### Finding the biaxial strain in the (010) plane that gives Cd4TeSe2S (Pm) a target density

For Cd4TeSe2S (Pm) we ask which biaxial strain in the (010) plane gives a density of 5.343 g/cm³ within 0.006 g/cm³. The answer comes from a series of PET-MAD-S 1.6 calculations carried out in UPET 0.3.1. Keep in mind that runs are possible only at 0, +0.75, +1.5 and +2.25 %.

Our first calculation is at 0 %. It gives 5.415 g/cm³. At this point the value is too high. Recall that stretching a crystal usually lowers its density. Following this, we move to +0.75 %, which gives 5.382 g/cm³. A linear estimate from the last two runs puts the target near +1.64 %. We run at +1.5 %, the closest available setting, and get 5.342 g/cm³. Since this lies within the tolerance, we stop here.